Which of 11 crystals that contain gallium has a band gap of 1.856 eV, within 0.080 eV? The band gap is calculated with r2SCAN in VASP, one candidate at a time. Previous calculations supply the mean nearest-neighbour distance for all candidates. They are collected in the following table.

```
candidate    structure  mean nearest-neighbour distance (Å)
GaNi3            Fm-3m                               2.4319
TiGaAu2        Heusler                               2.7821
Al2GaInSb4       I-42m                               2.6843
AlGaIn2S6           R3                               2.4209
Ca5Ga2As6         Pbam                               2.6869
GaIn4BAs3P3         Cm                               2.3341
AlGaInTe3         C2/m                               2.9036
Al2Ga3InN6          Pm                               1.9228
Al2GaInP4        P-4m2                               2.3934
AlGaInSb3           Pm                               2.6908
GaAl3As4            Pm                               2.4537
```

For crystals that contain gallium, earlier results link mean nearest-neighbour distance and band gap: where the mean nearest-neighbour distance is larger, the band gap is mostly smaller. This trend guides the choice. We start with Ca5Ga2As6 and obtain 0.378 eV. Below the target: the next choice is GaIn4BAs3P3, with a smaller mean nearest-neighbour distance of 2.3341 Å, giving 0.560 eV. This is too low, so the next candidate has a smaller mean nearest-neighbour distance: Al2Ga3InN6, at 1.9228 Å. It gives 1.889 eV. That meets the tolerance. The search ends here after three runs.